The aim is to find the strain along [100] under uniaxial stress at which the volume per atom of Nb2AsP (Cm) reaches 16.33 Å³, within 0.01 Å³, using PET-OMAD-S calculations in UPET. The available settings are -1.6, -0.8, 0, +0.8 and +1.6 %, and runs at settings in between are not possible.

Starting at 0 %, the calculation gives 16.39 Å³.

Our value at this stage is too high, and stretching a crystal usually gives it more volume. The next setting is therefore -0.8 %, with a result of 16.33 Å³.

This lies within the tolerance, so the search ends here.